I used PET-OMAD-S in UPET 0.3.1 to find which of 15 crystals of space group P3m1 reaches an estimated Vickers hardness of 5.1 GPa. The tolerance was 0.2 GPa, and each run covered one candidate.

The bulk modulus of every candidate is already known from earlier calculations. I have listed them below.

| candidate | bulk modulus (GPa) |
|---|---|
| Ga2AsP | 70.1 |
| Ge5Sn7 | 45.6 |
| In3SbAsP | 51.5 |
| Ga3As2P | 68.3 |
| Si3Ge | 82.1 |
| In3As2P | 55.9 |
| GaIn2P3 | 68.4 |
| Al3In3As5P | 61.5 |
| AlIn2Sb3 | 45.9 |
| Ga5InSbAs5 | 57.6 |
| Ga3InAsN3 | 117.7 |
| In6As5P | 55.1 |
| Ga3InAsP3 | 69.5 |
| AlB3P4 | 127.6 |
| Al3As2P | 72.0 |

Earlier results for crystals of space group P3m1 show that those with a higher bulk modulus mostly have a higher estimated Vickers hardness. I used that to choose among the candidates.

I started with Ga5InSbAs5, which gives 4.7 GPa.

This falls short. Al3In3As5P has a higher bulk modulus, 61.5 GPa, so I tried it next. It gives 4.4 GPa.

Al3In3As5P took the result further from the target. That shows the bulk modulus is only a rough guide. Since the value is too low, a higher bulk modulus is looked for. GaIn2P3 (68.4 GPa) is chosen and gives 5.1 GPa.

This is the one. The search among the crystals stops here.